The task is to find which of 8 crystals that contain lead has a maximum zone-centre phonon frequency without LO shift of 162.0 cm⁻¹, within 20.0 cm⁻¹. We shall calculate the maximum zone-centre phonon frequency without LO shift with PBEsol in VASP, taking one candidate after another.

Earlier calculations provide the following values of the bulk modulus for the candidates.

| candidate | bulk modulus (GPa) |
|---|---|
| CdPbS2 (R-3m) | 71.56 |
| Ni3Pb2Se2 (R-3m) | 71.19 |
| Sn4PbTe4Se (I4/mmm) | 48.11 |
| SiPb3O (Pm-3m) | 66.47 |
| SnPbO3 (cubic perovskite) | 162.86 |
| TiPbBi2O6 (R3) | 85.85 |
| CaPb3 (Cu3Au type) | 43.68 |
| Pb2HN (R-3m) | 58.10 |

A helpful pattern from earlier results on crystals that contain lead is that a higher bulk modulus usually comes with a higher maximum zone-centre phonon frequency without LO shift. We follow it when choosing.

First, Pb2HN: the calculation gives 423.0 cm⁻¹.

Since the value is too high, we look for a lower bulk modulus. CaPb3 has 43.68 GPa, and its result is 153.9 cm⁻¹.

This is close enough, so this crystal is our answer after two runs.